Finding the pressure that gives Sr2CeWS6 (P4/mmm) a chosen density

In this example we want to find the pressure at which the density of Sr2CeWS6 (P4/mmm) comes to 4.606 g/cm³, within 0.020 g/cm³. We answer this with calculations using SevenNet-0 in SevenNet. Only 0, 2, 4 and 8 GPa are available as settings for the runs, and any answer must be chosen from among them.

A first run at 0 GPa gives us 4.471 g/cm³. Because the current value is too low, we need to push it the other way. Here a basic physical fact helps: pressure raises the density. Following it, we choose 4 GPa and obtain 4.736 g/cm³. Using a straight line through the last two points, we estimate that the target lies at about 2.0 GPa. The run at 2 GPa, the nearest available setting, yields 4.616 g/cm³. This is close enough to 4.606 g/cm³ to count as a match, so no further runs are needed. In total we made three runs.